The task is to find the biaxial strain in the (0001) plane at which Li2TaNbS6 (R3) has a volume per atom of 19.981 Å³, to within 0.050 Å³. The calculations use PBE in VASP. The choice of settings is limited to -2, -1, 0, +1 and +2 %.

Starting at 0 % gives 19.483 Å³. It is known that stretching a crystal usually gives it more volume. The value so far is too low, so the next run uses +2 %, with a result of 19.992 Å³. The deviation from the target of 19.981 Å³ is within the tolerance, so no further runs are needed.